At what share of O replaced by S does the band gap of HfSnO4 (P-42_1m) reach 1.31 eV, within 0.20 eV? We answer this with r2SCAN calculations in VASP 6.6.1. Runs are limited to 0, 25, 62.5, 75 and 100 %, and no intermediate settings are available.

We begin at 25 %, which gives 1.87 eV. As the result is too high and the direction of change is not yet known, a second calculation follows at 62.5 %. It yields 0.83 eV. The target of 1.31 eV falls between the results obtained for 25 % and 62.5 %, two adjacent settings, and both miss it by more than the tolerance. The search therefore ends with 62.5 % as the closest setting, at 0.83 eV. A straight line through the two results reaches the target near 45 %.